For HfO2 (P2_1/c), we looked for the biaxial strain in the (001) plane at which the band gap was 4.63 eV, give or take 0.01 eV. We ran r2SCAN in VASP at one setting after another. All structures had been relaxed with PBE before we ran the calculations described here. We could only run calculations at -1.5, -0.75, 0, +0.75 and +1.5 %, so we limited the search to these settings.

We started at 0 % and got 4.53 eV.

Too low. One run did not tell us the direction, so we made a second one at -1.5 % and got 4.63 eV. That result fell within the tolerance of the target, and we ended the search after two runs.